# A search over the biaxial strain in the (001) plane for a desired density in AlRu (CsCl type)

At which biaxial strain in the (001) plane does the density of AlRu (CsCl type) come to 8.238 g/cm³, within a tolerance of 0.020 g/cm³? Calculations with r2SCAN, carried out in VASP, are used to answer this. Runs were possible at -2.4, -1.2, 0, +1.2 and +2.4 % only, and the discussion below is confined to these settings.

At 0 %, the initial calculation yields a value of 8.019 g/cm³. At -2.4 %, the calculation gives 8.232 g/cm³. This setting was selected because the preceding value was too low and because stretching a crystal usually lowers its density. With 8.232 g/cm³ at -2.4 %, the target of 8.238 g/cm³ is met, and the search ends after two runs.